Which share of Ti replaced by Cr gives Ti8CN3 (C222) a mean nearest-neighbour distance of 1.984 Å, within 0.020 Å? Runs with PBE in SIESTA 5.4.2 settle it. No setting other than 0, 12.5, 75 and 100 % can be run.

We start at 75 % and obtain 1.931 Å.

Too low. With a single point the direction is unknown, so we try 12.5 %, which gives 2.025 Å.

The target 1.984 Å is bracketed by the neighbouring settings 12.5 % and 75 %, but neither result is close enough, so the search stops without a hit. 12.5 % is closest at 2.025 Å. Interpolating linearly yields about 40 %.